Finding the shear strain between [010] and [100] at which VW2N3 (Amm2) has a given mean nearest-neighbour distance

We want the mean nearest-neighbour distance of VW2N3 (Amm2) to be 2.135 Å, within 0.002 Å. The question is which shear strain between [010] and [100] gives this. Calculations with r2SCAN in the unnamed code answer it. The runs can be done at 0, +2.25, +4.5 and +6.75 %. No other settings are possible.

The first run is at +6.75 %. It gives 2.095 Å. Since the first run sits at the end of the range and gives a value that is too low, only one direction is open. We try +4.5 %. This gives 2.111 Å.

The last step went the right way, but not far enough. So the next run is at +2.25 %, further on. It gives 2.125 Å. Draw a straight line through the last two results. It meets the target near +0.6 %. We run at 0 %, the closest setting. The result is 2.134 Å. The result lies within the tolerance. We are done after four runs.